### How to tune the density of Nb2C (CdI2 type) through the biaxial strain in the (0001) plane

We look for the biaxial strain in the (0001) plane at which Nb2C (CdI2 type) has a density of 7.880 g/cm³. A result within 0.009 g/cm³ of this counts as a match. All runs use MACE-MPA-0 in MACE. The settings available to us are limited to -1, -0.5, 0, +0.5 and +1 %, so the search has to stay within these values.

As a starting point we choose -0.5 %, and the calculation gives 7.833 g/cm³. Let us use what we know from physics. The current value is too low, and stretching a crystal usually lowers its density. That points us toward -1 %, and the calculation gives 7.878 g/cm³. That result lies within the tolerance, and we can stop here. The search took two runs.